We searched among 12 crystals of the CsCl type for one with a bulk modulus of 114.98 GPa, within 8.00 GPa, calculating the bulk modulus with LDA in VASP for one candidate at a time. The following table gives, for each candidate, the volume per atom known from earlier calculations.

```
candidate  volume per atom (Å³)
MgHg                      19.56
CdAg                      17.49
BeAu                      12.31
CaHg                      24.56
YAg                       22.23
ScCd                      20.38
SrHg                      28.77
AlPd                      13.79
MgSc                      21.71
AlRu                      12.95
VCr                       11.59
NbMo                      16.04
```

The choice of candidates was guided by earlier results for crystals of the CsCl type, in which a larger volume per atom mostly goes together with a lower bulk modulus.

1. For the first candidate, VCr, we obtain a bulk modulus of 256.38 GPa.
2. As the value lies above the target, the search continued with ScCd, which has a larger volume per atom of 20.38 Å³ and gives 85.21 GPa.
3. Going by a linear estimate through the last two results, the target lies at a volume per atom near 18.85 Å³. Among the remaining crystals, MgHg is closest with 19.56 Å³, and it gives 63.44 GPa.
4. Against the rule of thumb, MgHg yields a value further from the target, so the volume per atom alone cannot account for the trend. We continued with the candidates still left. As the value lies below the target, the search continued with NbMo, which has a smaller volume per atom of 16.04 Å³ and gives 244.49 GPa.
5. A straight line through the last two results puts the target at a volume per atom of about 18.56 Å³. Of those left, CdAg comes nearest (17.49 Å³), and it gives 113.75 GPa.

The crystal thus meets the target of 114.98 GPa within the tolerance and is the one the search was aimed at.